# Crystals that contain silicon: a search by formation energy

I look among 12 crystals that contain silicon for one with a formation energy of -3.1932 eV/atom, within 0.1000 eV/atom. Each candidate is calculated separately with SevenNet-l3i5 in SevenNet 0.13.0.

Before starting, I list the mean nearest-neighbour distance of the candidates, which earlier calculations have already provided.

```
candidate          mean nearest-neighbour distance (Å)
Ba2Si3Ge (Imm2)                                  2.720
PdPt3Si2Ge2 (Pm)                                 2.497
NiPtSi2 (Pmn2_1)                                 2.353
MoSi2 (I4/mmm)                                   2.605
BaSc4Si3 (P4/mmm)                                2.873
HfCoNiSi2 (Cccm)                                 2.365
VSi2BiS2 (P4mm)                                  2.576
HfSiO4 (I4_1md)                                  1.817
PtRu3SiGe3 (Pm)                                  2.476
LuScSi2O7 (C2/c)                                 1.734
SiGeSn2O6 (R3)                                   1.888
SiGeAs2O (Cc)                                    2.001
```

In earlier results for crystals that contain silicon, the mean nearest-neighbour distance and the formation energy mostly rise together: a larger mean nearest-neighbour distance usually means a higher formation energy. I let this guide the search.

For PtRu3SiGe3, the first candidate, I get a formation energy of -0.3989 eV/atom. I need a lower value, so I go to a crystal with a smaller mean nearest-neighbour distance. For HfSiO4, with 1.817 Å, I get -2.9133 eV/atom. The last two results, joined by a straight line, point to a mean nearest-neighbour distance of about 1.744 Å. I pick LuScSi2O7, the nearest remaining candidate with 1.734 Å, which gives -3.2142 eV/atom. So this crystal is the one I wanted, and I stop here.